At which biaxial strain in the (100) plane does the density of Ca3Cu2Cl2O4 (I4/mmm) reach 3.88 g/cm³, give or take 0.01 g/cm³? Calculations with PET-OMat-S in UPET can answer that. Only -2, -1, 0, +1 and +2 % are available as settings for the runs.

To begin with, a run at -1 % gives 3.93 g/cm³.
The value so far is too high. Since stretching a crystal usually lowers its density, the next setting to try is 0 %, which gives 3.88 g/cm³.
That is within the tolerance, so the search ends here after two runs.